This search looked for a minimum direct gap of 2.28 eV, within 0.10 eV, among 14 films that contain magnesium. The minimum direct gap was computed candidate by candidate with HSE06 in the unnamed code.

Values of mean nearest-neighbour distance for all candidates were available from earlier calculations and are tabulated below.

| candidate | crystal structure | film | mean nearest-neighbour distance (Å) |
|---|---|---|---|
| Mg2Zn2HgSe5(100) | I-4m2 | 8.3 Å | 2.475 |
| Ba2MgAs2(100) | Cmc2_1 | 9.1 Å | 2.850 |
| Mg2ZnCdSe4(100) | I-42m | 14.8 Å | 2.462 |
| BaMg2As2(11-20) | P-3m1 | 8.9 Å | 2.750 |
| SrMg2As2(10-11) | P-3m1 | 13.5 Å | 2.749 |
| Mg2CdSe3(010) | Cc | 6.3 Å | 2.531 |
| MgGeO3(10-11) | R-3 | 16.4 Å | 1.866 |
| MgZnTe2(110) | I-42d | 15.5 Å | 2.670 |
| La2MgHfO6(11-20) | R-3 | 11.4 Å | 2.091 |
| Mg2SbN3(100) | Cmc2_1 | 5.1 Å | 1.980 |
| Mg2InCuS4(100) | I-42m | 11.2 Å | 2.393 |
| MgNiO3(0001) | R-3 | 13.5 Å | 1.863 |
| MgCN2(11-20) | P6_3/mmc | 4.9 Å | 1.428 |
| Mg6Se5S(010) | C2/m | 11.5 Å | 2.586 |

Among films that contain magnesium, a larger mean nearest-neighbour distance had mostly gone with a smaller minimum direct gap in earlier results. The search used this as a guide, within films that contain magnesium only. The first candidate was Ba2MgAs2(100), with a calculated minimum direct gap of 1.03 eV. Too low. A smaller mean nearest-neighbour distance was sought, and Mg2InCuS4(100), at 2.393 Å, gave 2.53 eV. A straight line through the last two results put the target at a mean nearest-neighbour distance of about 2.469 Å. Of the remaining candidates, Mg2Zn2HgSe5(100) came nearest (2.475 Å) and gave 2.23 eV. With this result inside the tolerance, the crystal was identified and no further candidates were examined. The search used three runs.